Finding a target formation energy among crystals that contain aluminium

The task: among 10 crystals that contain aluminium, find one with a formation energy of -1.094 eV/atom, within 0.030 eV/atom. Each candidate is calculated in turn with PBEsol in Quantum ESPRESSO 7.5.

Each candidate comes with a known mean atomic mass:

```
candidate              mean atomic mass (u)
Ti2Al2Cu2PtIr (P-4m2)                 83.01
Al2CoNi (Pmc2_1)                      42.90
Ti4CrAlN2 (P-6m2)                     37.31
Al2W3Mo3 (R32)                       111.67
TaAl2Pt (Pmc2_1)                     107.50
Al2B3N5 (R3m)                         15.64
Al3Ga2P5 (Cm)                         37.53
ScAl2Ga5O12 (R3)                      31.98
AlGa2SbP2 (P3m1)                      58.36
Al4Co4NiRu (P4/mmm)                   50.34
```

Among crystals that contain aluminium, a higher mean atomic mass mostly goes with a higher formation energy. Earlier results show this. We use it to pick the next candidate.

For Al2CoNi, the first candidate, the calculation gives -0.451 eV/atom. The value is above the target. Next is Al2B3N5, with a lower mean atomic mass of 15.64 u. It gives -1.082 eV/atom. Close enough. This is the crystal with a result near -1.094 eV/atom, and no more candidates are needed.